Among 9 crystals that contain titanium, one with a transverse speed of sound of 3.11 km/s ± 0.07 km/s is sought. Each candidate is calculated in turn, using PET-OMat-S in UPET 0.3.1.

For each candidate the mean atomic mass is known in advance:

| candidate | mean atomic mass (u) |
|---|---|
| TiAlCoPt (Pmmm) | 82 |
| TiNbCo4 (R-3m) | 63 |
| ZrTiPdSi3 (Amm2) | 55 |
| ScTiN2 (P4/mmm) | 30 |
| Ti4CrN3 (P6_3/mmc) | 36 |
| Ti4P2IBr (P-6m2) | 58 |
| HfTi2N3 (C2/m) | 53 |
| TiTaMo (Imma) | 108 |
| TiTaN (P3m1) | 81 |

The choice relies on earlier results for crystals that contain titanium: where the mean atomic mass is higher, the transverse speed of sound is mostly lower.

1. First candidate: TiTaMo. Its transverse speed of sound is 2.52 km/s.
2. Below target. TiAlCoPt, whose mean atomic mass is lower at 82 u, gives 2.62 km/s.
3. That is too low. Next comes a crystal with a lower mean atomic mass: TiNbCo4, at 63 u. It gives 3.51 km/s.
4. By a linear estimate from the last two results, the target lies at about 72 u in mean atomic mass. Next is TiTaN (81 u): 3.14 km/s.

With a target of 3.11 km/s, this crystal meets the criterion, and no further crystals are needed.